We look for the biaxial strain in the (110) plane that brings the minimum direct gap of SiGe (zinc blende) to 1.4 eV within 0.1 eV, using LDA in VASP. Only -1, 0, +1 and +2 % are available as settings for the runs.

We begin with 0 %. The result is 1.6 eV. That is too high, and one run does not show which way to go, so we try -1 %. It gives 1.7 eV.

The linear estimate from the last two runs points to about +2.0 %. We run at +2 %, the closest available setting, and obtain 1.1 eV. The runs at 0 % and +2 % bracket the target. We try +1 % in between and obtain 1.4 eV. With this run the target 1.4 eV is met within the tolerance. The search is complete after four runs.